# A search over share of O replaced by N for a chosen density of states near the Fermi level of VO (rock salt)

The aim was to find the share of O replaced by N at which the density of states near the Fermi level of VO (rock salt) reached 1.120 states/eV per atom, within 0.020 states/eV per atom. This was done with PBEsol calculations in SIESTA 5.4.2. Prior to these calculations, LDA had been used to relax the crystal structures. Runs were possible at 0, 50, 75 and 100 % and at no intermediate or further settings.

The first value obtained, at 50 %, was 0.905 states/eV per atom. The value was too low. Since one run alone did not show which way to go, a second run followed at 100 %, giving 0.755 states/eV per atom.

Reversing the direction of the last step, a run at 0 % gave 1.117 states/eV per atom. That value was close enough to 1.120 states/eV per atom, and no further runs were made. In total the search took three runs.